The Fermi velocity of LaMnZn2 (P4/mmm) as a function of the biaxial strain in the (001) plane

We seek the biaxial strain in the (001) plane at which LaMnZn2 (P4/mmm) has a Fermi velocity of 4.42 ×10⁵ m/s. A deviation of 0.02 ×10⁵ m/s is accepted. The Fermi velocity is calculated with r2SCAN, using the unnamed code. A prior relaxation with PBEsol provided the crystal structures. Only the settings -2.25, -1.5, -0.75 and 0 % can be computed. Values between them are not available.

The search starts at 0 %, which gives 4.31 ×10⁵ m/s. The value from the first run is too low. That run used the outermost setting, so nothing lies further in that direction. We therefore turn to -1.5 %, and obtain 4.54 ×10⁵ m/s. On a linear estimate, the target lies at about -0.72 %. The nearest setting we can use is -0.75 %. There the value is 4.42 ×10⁵ m/s. That value falls within the tolerance, and the search stops here.